The search covers 11 crystals that contain gallium for a minimum direct gap of 0.9 eV, within 0.1 eV. Each candidate is run separately with rev-vdW-DF2 in CP2K. From earlier calculations, the candidates have the following formation energies:

| candidate | formation energy (eV/atom) |
|---|---|
| YGaN2 (R-3m) | −0.97 |
| Sc3GaN4 (Pm) | −1.60 |
| Ga2InN3 (Imm2) | −0.37 |
| LiGaSeS (I2_12_12_1) | −1.02 |
| AlGaBN3 (P3m1) | −0.45 |
| GaInN2 (R-3m) | 0.07 |
| ScAl4GaN6 (Cm) | −1.48 |
| Al2Ga2SbAs3 (P-4m2) | −0.30 |
| GaIn3Se2S2 (P3m1) | −0.55 |
| Al2Ga3InN6 (P31m) | −0.84 |
| GaCuS2 (I-42d) | −0.68 |

For crystals that contain gallium, earlier results suggest that the minimum direct gap is mostly smaller where the formation energy is higher, so the choice follows the formation energy.

First up is GaInN2, at 0.3 eV.

Since the result falls short of the target, the next candidate is chosen with a lower formation energy. This is Al2Ga2SbAs3, with a formation energy of −0.30 eV/atom, and its calculation yields 0.5 eV.

The linear estimate from the last two results is a formation energy of about −1.04 eV/atom. The closest remaining candidate is LiGaSeS, at −1.02 eV/atom: 2.3 eV.

From the last two results, a straight line points to a formation energy near −0.46 eV/atom. AlGaBN3 is nearest among those left, with −0.45 eV/atom, and gives 0.9 eV.

That matches the target of 0.9 eV, so this is the crystal sought, found after four runs.